Sought is a crystal among 10 crystals of space group I4/mmm that contain aluminium whose basal-plane product of resistivity and mean free path lies within 0.3 ×10⁻¹⁶ Ω m² of 11.5 ×10⁻¹⁶ Ω m². Calculations use r2SCAN in the unnamed code, one candidate after another. From earlier calculations, the candidates have the Fermi velocities shown in the table.

```
candidate	mean Fermi velocity (×10⁵ m/s)
HfAl3	6.958
Ti2AlCu	3.227
TiAl2Mo	4.921
TiTaAl2	4.795
V2Al	2.993
TiAl2	4.824
AlCu3	10.023
TiNbAl2	4.300
TiAl3	4.972
Ta2AlRu	4.059
```

For crystals of space group I4/mmm that contain aluminium, earlier results suggest that a higher Fermi velocity mostly comes with a larger basal-plane product of resistivity and mean free path. The candidates are picked with this in mind.

The search begins with Ti2AlCu, which gives 6.8 ×10⁻¹⁶ Ω m². Since the value is too low, the search moves to a higher Fermi velocity. The choice is HfAl3 (6.958 ×10⁵ m/s), which gives 14.9 ×10⁻¹⁶ Ω m². By a linear estimate from the last two results, the target lies at a Fermi velocity near 5.392 ×10⁵ m/s. Closest among the rest is TiAl3, at 4.972 ×10⁵ m/s, which gives 14.0 ×10⁻¹⁶ Ω m². That is too high, so a crystal with a lower Fermi velocity comes next: TiNbAl2, with a Fermi velocity of 4.300 ×10⁵ m/s. It gives 11.7 ×10⁻¹⁶ Ω m². Match found. The search is complete after four runs.